Which biaxial strain in the (0001) plane gives TaN (P-62m) the density we want?

At which biaxial strain in the (0001) plane does the density of TaN (P-62m) reach 14.020 g/cm³, within 0.020 g/cm³? We answer this with SevenNet-0 calculations in SevenNet 0.13.0. The settings you can choose from are -3, -2, -1 and 0 %, and nothing in between can be run.

The calculation at -2 % comes out at 14.323 g/cm³. So far the value is too high. Since stretching a crystal usually lowers its density, the next run uses -1 %, which gives 14.175 g/cm³. The linear estimate from the last two runs is about 0.0 %. Of the available settings, 0 % is nearest. It gives 14.019 g/cm³. That is close enough to the target of 14.020 g/cm³, and we stop after three runs.